For Ti3Mo (Fm-3m), we look for the biaxial strain in the (001) plane that brings the density to 5.714 g/cm³, to within 0.006 g/cm³, using EAM calculations in LAMMPS. For this, the options are 0, +0.75, +1.5 and +2.25 %, with nothing outside that list.

Run one is at 0 % and comes out at 5.790 g/cm³. The current value is too high. It is known that stretching a crystal usually lowers its density, so +0.75 % is the sensible next setting. It gives 5.763 g/cm³. Drawing a straight line through the last two results puts the target near +2.11 %. We run the nearest available setting, +2.25 %, and get 5.703 g/cm³. One result is on each side of the target, at +0.75 % and +2.25 %. The run at +1.5 % in between comes out at 5.734 g/cm³. No setting hits the target. +1.5 % and +2.25 % are neighbouring settings whose results bracket 5.714 g/cm³, but neither is within tolerance. The closer one is +2.25 %, at 5.703 g/cm³, and a straight line between the two results crosses 5.714 g/cm³ at about +1.98 %.